Matching a target interlayer binding energy within sheets that contain tellurium

The question is which of 8 sheets that contain tellurium reaches an interlayer binding energy of 0.5826 J/m² within 0.0060 J/m². Each candidate gets its own SevenNet-l3i5+D3(BJ) calculation in SevenNet. The layer spacing of each candidate is known from earlier calculations:

| candidate | form | layer spacing (Å) |
|---|---|---|
| BiSbTe2Se | parallel, Te over Te | 11.15 |
| Bi2Te3 | parallel, Te over Bi | 10.64 |
| GaInTe2 | turned 180°, Te over Te | 9.44 |
| Bi2TeSe2 | turned 180°, Se over Se | 10.96 |
| Sb2TeSe2 | parallel, Se over Te | 10.80 |
| In2TeSe | parallel, Se over a hollow | 8.75 |
| MoTeSe | parallel, Se over a hollow | 6.58 |
| Sb2Te2Se | turned 180°, Te over Sb | 10.01 |

For sheets that contain tellurium, earlier results suggest that the interlayer binding energy is mostly lower when the layer spacing is larger. I pick the next candidate with this in mind.

The first run, on Bi2TeSe2, gives 0.2142 J/m². To bring the value up I go to a smaller layer spacing: MoTeSe at 6.58 Å gives 0.5853 J/m². I stopped here, since this crystal fits the target of 0.5826 J/m².